**Pressure as a control parameter for the lattice parameter c of Y2GaInO6 (P-6m2)**

The question addressed here is the pressure needed for the lattice parameter c of Y2GaInO6 (P-6m2) to reach 11.8878 Å within 0.0080 Å. It is answered by PBE calculations run in ABINIT. Calculations are available only at 0, 1.5, 3 and 6 GPa.

The search starts at 0 GPa, where the result is 11.9723 Å.

So far the value is too high. It is known that pressure usually shortens the lattice parameters. The next run accordingly used 1.5 GPa and obtained 11.9295 Å.

From a linear estimate through the last two points, the target lies at about 3.0 GPa. The next run therefore uses 3 GPa and gives 11.8880 Å.

With this result inside the tolerance, the search is complete.